We look for the strain along [110] under uniaxial stress that gives Sr2TiFeO6 (Fm-3m) a volume per atom of 11.351 Å³, to within 0.002 Å³. Each run is an r2SCAN calculation in VASP. We may pick from -1.5, 0, +1.5 and +3 %. No other setting can be run.

First try: 0 %. This gives 11.354 Å³. We know that stretching a crystal usually gives it more volume. The current value is too high. This points to -1.5 % as the next setting. The result is 11.346 Å³. At this point the search stops. Neither -1.5 % nor 0 % is within the tolerance, although 11.351 Å³ lies between their results. The two are neighbours. Closest is 0 %, with 11.354 Å³. Interpolating linearly gives about -0.6 % for the target.